We search among 17 crystals that contain silicon for one whose minimum direct gap equals 5.72 eV to within 0.20 eV. Each candidate is calculated in turn, using HSE06 in Quantum ESPRESSO. The structures used here were not relaxed with the same method but had been relaxed beforehand with r2SCAN. Each candidate's mean atomic mass, known beforehand, appears in the table that follows.

```
candidate     structure  mean atomic mass (u)
ZrSi3C4            Amm2                    28
Hf3Si3N8             R3                    52
HfSiO4            F-43m                    45
TiSi4C5             R3m                    22
VIrSi      half-Heusler                    90
SiC         zinc blende                    20
TiSi3C4            P3m1                    23
Mg2TiSiO6            R3                    22
MgSiO3              R3c                    20
CrSi2            P6_222                    36
TiSi2O6              C2                    22
HfSi3C4            Amm2                    39
NiSi3P4           I-42m                    33
Si2N2O           Cmc2_1                    20
La3SiI5             P-1                   120
SiC              P6_3mc                    20
WSi2             P6_222                    80
```

For crystals that contain silicon, earlier results suggest that the mean atomic mass and the minimum direct gap tend to move in opposite directions: a higher mean atomic mass mostly comes with a smaller minimum direct gap. This guides the choice of candidates.

We start with Hf3Si3N8, for which the calculation gives 3.66 eV.

The result falls short of the target. We therefore choose TiSi3C4, with its lower mean atomic mass of 23 u, and the calculation gives 2.19 eV.

With TiSi3C4, the value moved away from the target rather than toward it. This shows that the mean atomic mass is not the only factor, and the search goes on. Since the value lies below the target, we turn to a crystal with a lower mean atomic mass, namely SiC (zinc blende) with 20 u, and obtain 5.78 eV.

With that, the search is over, since this crystal matches the target within the tolerance after three runs.